We search for the thickness of a hydrogen-capped film with (110) faces that brings the electron affinity of SiGe (zinc blende) to 3.40 eV, within 0.01 eV, using WC calculations in Quantum ESPRESSO. Structural relaxation preceded these calculations and was done with PBE. The available settings are limited to 6, 7.9, 9.9 and 11.9 Å.

At 6 Å, the first run yields 3.26 eV. With the value of the first run too low at the extreme setting, the search can proceed in one direction only. It continues with 9.9 Å, giving 3.49 eV. Between 6 Å and 9.9 Å the target is crossed, so 7.9 Å comes next and yields 3.41 eV. The result is within tolerance, which ends the search after three runs.